This section finds the strain along [100] under uniaxial stress that gives TaNO (P2_1/c) a density of 10.56 g/cm³, within 0.01 g/cm³. All runs used PBE as implemented in VASP. Only 0, +1, +2 and +3 % are available as settings for the runs.

The first run, at 0 %, gives 10.72 g/cm³.

The current result is too high. Because stretching a crystal usually lowers its density, the search moved to +2 %, which gave 10.62 g/cm³.

From a straight line through the last two results, the target lies at about +3.2 %. At +3 %, the closest setting, the value is 10.56 g/cm³.

This meets the target within the tolerance. The search required three runs.